Among 16 crystals that contain tungsten, I searched for a maximum zone-centre phonon frequency without LO shift of 423.75 cm⁻¹ within 20.00 cm⁻¹, running MACE-MPA-0 in MACE 0.3.16 for one candidate at a time. For reference, here is the volume per atom of every candidate, taken from earlier calculations:

```
candidate,volume per atom (Å³)
WMoN2 (Pmm2),9.86
Co4WMo (F-43m),12.00
NbW4Si9Ge (I4mm),13.88
WSiGe (Fmm2),14.37
HfWO5 (C2),12.64
WMo (CsCl type),15.84
TiTaAl9W (Fmm2),15.02
WPN3 (Amm2),13.57
HfWS8 (P422),19.57
W2Mo2Si7Ge (Pm),13.72
Hf3WC4 (Pm-3m),11.90
WGeO5 (Amm2),13.11
FeCo4W3P4 (Pm),11.67
AlGaW6 (Pm-3),15.54
TaAl4W (Imma),15.49
NbWSi3Ge (Amm2),14.31
```

Among crystals that contain tungsten, a larger volume per atom has mostly gone with a lower maximum zone-centre phonon frequency without LO shift in earlier results, so the search uses that.

1. I started with WSiGe. Result: 333.58 cm⁻¹.
2. Below target, so the next candidate has a smaller volume per atom: WPN3 at 13.57 Å³. It gives 985.29 cm⁻¹.
3. Linear estimate from the last two points: volume per atom about 14.26 Å³. Nearest candidate left: NbWSi3Ge at 14.31 Å³. Result: 369.90 cm⁻¹.
4. From a straight-line estimate the target should lie at a volume per atom of about 14.25 Å³. Next is NbW4Si9Ge (13.88 Å³), giving 406.36 cm⁻¹.

That is close enough to 423.75 cm⁻¹ to be within the tolerance, so this crystal is the one sought.